Among 12 crystals of two elements, the workflow searches for one with a volume per atom of 16.2 Å³ within 0.7 Å³. The volume per atom is obtained from PBEsol+D4 calculations in the unnamed plane-wave code, one candidate at a time. The candidates are listed below together with their mean atomic mass, which does not need to be calculated.

```
candidate   structure  mean atomic mass (u)
MnSe        rock salt                 66.95
LiCl        rock salt                 21.20
TiO2         P4_2/mnm                 26.62
MnO         rock salt                 35.47
BN           P6_3/mmc                 12.41
SnSe        rock salt                 98.84
TlBr        CsCl type                142.14
In3Se      Cu3Au type                105.86
In2Sb        P6_3/mmc                117.13
La2O3           P-3m1                 65.16
MnS         rock salt                 43.50
InTe        rock salt                121.21
```

Earlier results for crystals of two elements show that those with a higher mean atomic mass mostly have a larger volume per atom. The next candidate is chosen with this in mind.

1. For the first candidate, MnSe, the calculation gives 17.5 Å³.
2. Since the value is too high, a candidate with a lower mean atomic mass is chosen next. This is La2O3, whose mean atomic mass is 65.16 u, and its result is 15.7 Å³.

That meets the target of 16.2 Å³ within the tolerance, and the search stops after two runs.